The aim here is to find the biaxial strain in the (001) plane at which the volume per atom of Li2SiO3 (Cmc2_1) comes to 9.2 Å³, within 0.1 Å³. Each step is an r2SCAN calculation run in VASP. Calculations are available only at -3.6, -2.4, -1.2 and 0 %, so the answer has to be one of these settings.

A first calculation at 0 % yields 9.7 Å³. Because stretching a crystal usually gives it more volume and the current value is too high, the search moves to −2.4 %. The result there is 9.4 Å³.

From a straight line through the two latest points, the target should lie at roughly −4.0 %. A run at −3.6 %, the nearest setting to this, yields 9.2 Å³. That is close enough to 9.2 Å³, and the search stops after three runs.